The aim here is to find the share of Ge replaced by Si at which ZnGeO3 (R3c) has a density of 6.34 g/cm³ to within 0.05 g/cm³. We address this with HSE06 in the unnamed code. Runs are available at 0, 25, 75 and 100 % and at no other settings.

At 0 %, the starting point, the result is 6.53 g/cm³.
Because the first run was already at a limit of the range and came out too high, the remaining choices all fall on one side. 25 % was next in line and produced 6.32 g/cm³.
The result falls within the tolerance, so this setting is the one we keep.